For AgPN2 (I-42d), we search for the pressure that brings the static permittivity to 10.37, allowing a deviation of 0.05. All runs use r2SCAN in the unnamed code. Only the following settings are available for runs: 0, 4, 8, 12 and 16 GPa.

We begin at 4 GPa and obtain 10.76. The first value lies above the target. To learn which way to move, we add a run at 12 GPa, giving 10.22.

If the value changes linearly, the target lies at about 9.8 GPa. So we take 8 GPa, the nearest setting, and find 10.46. We are left with two neighbouring settings, 8 GPa and 12 GPa, whose results bracket the target of 10.37 without either falling within the tolerance. The closer result belongs to 8 GPa: 10.46. A straight line through both results meets the target at about 9.5 GPa.